The longitudinal speed of sound of crystals that contain germanium and the search for a wanted value

Which of 12 crystals that contain germanium has a longitudinal speed of sound of 7.0 km/s, within 0.2 km/s? To answer this, r2SCAN calculations are run in the unnamed plane-wave code on one candidate after another.

The following table collects the mean nearest-neighbour distance of every candidate, taken from earlier calculations.

| candidate | structure | mean nearest-neighbour distance (Å) |
|---|---|---|
| GeTe | R3m | 2.81 |
| TaGe | rock salt | 2.61 |
| SiGeO4 | Cmmm | 1.80 |
| HfSiGeSnO8 | Cmm2 | 1.86 |
| Ge3C5 | P-43m | 1.78 |
| SiGe2SnO8 | Pm | 1.86 |
| TaWSi2Ge2 | P4/mmm | 2.64 |
| ZrGeO4 | Cmmm | 1.94 |
| Si9Ge2Sn | P31m | 2.39 |
| ScGa11Ge6O30 | P1 | 1.82 |
| Si7Ge3SnC5 | Cm | 2.03 |
| Ge3N4 | P6_3/m | 1.83 |

Earlier results for crystals that contain germanium indicate that a larger mean nearest-neighbour distance mostly goes together with a lower longitudinal speed of sound. The choice of candidates was based on this.

For Ge3N4, the first candidate, the longitudinal speed of sound is 7.7 km/s. This is too high, so a crystal with a larger mean nearest-neighbour distance is tried next: ZrGeO4, whose mean nearest-neighbour distance is 1.94 Å. It gives 8.2 km/s. Against the rule of thumb, ZrGeO4 lies further from the target than the previous candidate. Evidently the mean nearest-neighbour distance is not all that counts, and further candidates are considered. Since the result lies above the target, the next candidate should have a larger mean nearest-neighbour distance. This is Si7Ge3SnC5, with 2.03 Å, and its calculation gives 7.4 km/s. The value exceeds the target, and the search therefore moves to a larger mean nearest-neighbour distance. For Si9Ge2Sn, with a mean nearest-neighbour distance of 2.39 Å, the result is 7.1 km/s. This value meets the target within the tolerance, so this crystal is the one being looked for.